This part of the data set asks which of 10 crystals that contain zinc has an effective electron mass of 0.24 mₑ, within 0.01 mₑ. The effective electron mass is calculated for one candidate at a time with LDA in Quantum ESPRESSO. Listed below is the band gap for each candidate, known from calculations carried out earlier.

| candidate | band gap (eV) |
|---|---|
| MgZn4SeS4 (R3m) | 1.6 |
| ScZnAlO4 (R3m) | 3.3 |
| Zn4AsPH2O10 (P1) | 2.8 |
| Zn4SeS3 (P3m1) | 1.6 |
| LiZnAs (half-Heusler) | 0.8 |
| Na2Zn3Te4 (P-43m) | 1.0 |
| TiZnWO6 (Cm) | 2.6 |
| Zn4SiGe3N8 (P1) | 2.5 |
| ZnGa4CdO8 (F-43m) | 2.2 |
| MgZnSe2 (R3m) | 1.6 |

For crystals that contain zinc, the band gap and the effective electron mass have mostly risen together in earlier results. Those with a larger band gap tend to have a larger effective electron mass, and this guides the choice.

The search starts with MgZnSe2, whose effective electron mass turns out to be 0.12 mₑ.

Too low, so the next choice is ZnGa4CdO8, whose band gap is larger (2.2 eV). The result is 0.23 mₑ.

This crystal meets the target of 0.24 mₑ, which ends the search.